## The transverse strain of Ga2InAsP2 (Imm2) as a function of strain along [100] under uniaxial stress

At which strain along [100] under uniaxial stress does the transverse strain of Ga2InAsP2 (Imm2) reach -0.602 %, within 0.060 %? We answered this with calculations using PBEsol in VASP. Calculations are available only at -2.4, -1.2, +1.2 and +2.4 %, so the answer is limited to these settings.

Starting at -1.2 %, we obtain 0.291 %.

So far the result is too high. Because a crystal that is stretched in one direction usually shrinks across it, the search continued with +2.4 % and obtained -0.590 %. The target, -0.602 %, is thus reached within the tolerance after two runs, and the search ends.